To find the pressure that gives LaAl2BiO6 (P4_2/mcm) a band gap of 3.45 eV (within 0.01 eV), we ran a series of r2SCAN calculations in the unnamed plane-wave code. For this question, the choice is limited to 0, 4, 8, 12 and 16 GPa, since those are the only settings at which runs are possible.

The first run, at 8 GPa, gives 3.49 eV. Too high. One run is not enough to know which way to go, so the next run is at 16 GPa. It gives 3.58 eV. A straight line through the last two runs reaches the target at about 4.4 GPa. The nearest available setting is 4 GPa, which gives 3.45 eV. This is acceptably close to the target of 3.45 eV, so the search is complete.